Target formation energy: a search over crystals of space group C2/c

Among 12 crystals of space group C2/c, which reaches a formation energy of -0.7530 eV/atom to within 0.0900 eV/atom? Calculations with MACE 0.3.16 at the MACE-MPA-0 level, one crystal at a time, decide it. Below are the mean nearest-neighbour distances of the candidates, as found in earlier calculations.

```
candidate   mean nearest-neighbour distance (Å)
RbBiO2                                   2.3084
Li2HfO3                                  2.0768
Li2ZrO3                                  2.1077
Sr2MgPd2                                 2.9388
Na2Al3AgO6                               2.0577
Li2TiO3                                  2.0023
NaMgAlSe3                                2.4873
YScSi2O7                                 1.7388
La2SO6                                   1.8939
CoCu3                                    2.4944
CdSi2SnO6                                1.7704
Na2GeO2                                  2.0391
```

Earlier results for crystals of space group C2/c show that those with a larger mean nearest-neighbour distance mostly have a higher formation energy, which guides the choice. The search begins with CoCu3, at 0.1155 eV/atom. Since the value is too high, we pick RbBiO2 with its smaller mean nearest-neighbour distance (2.3084 Å) and obtain -1.4884 eV/atom. A linear estimate from the last two results points to a mean nearest-neighbour distance near 2.3937 Å, so we take NaMgAlSe3 (2.4873 Å), the nearest remaining, and get -0.9043 eV/atom. The search ends without a match. The results so far and the search rule put the wanted mean nearest-neighbour distance between 2.4873 Å and 2.4944 Å, and no untried candidate falls in that range. The closest result was that of NaMgAlSe3, at -0.9043 eV/atom.